**Finding the strain along [111] under uniaxial stress at which ZnS (zinc blende) reaches a chosen mean nearest-neighbour distance**

Calculations with PET-MAD-S 1.6 in UPET are used to find out which strain along [111] under uniaxial stress brings the mean nearest-neighbour distance of ZnS (zinc blende) to 2.3257 Å, to within 0.0010 Å. It should be kept in mind that runs are possible only at -2, -1, 0, +1 and +2 %.

At -2 %, the first calculation gives 2.3162 Å. At this stage the value is too low. Since stretching a crystal usually moves its atoms apart, the search moved to 0 %, and the calculation there gave 2.3342 Å. The last two results suggest, using a straight line, that the target lies at about -0.9 %. The run at -1 %, the nearest available setting, gives 2.3250 Å. This meets the target of 2.3257 Å within the tolerance, and the search ends.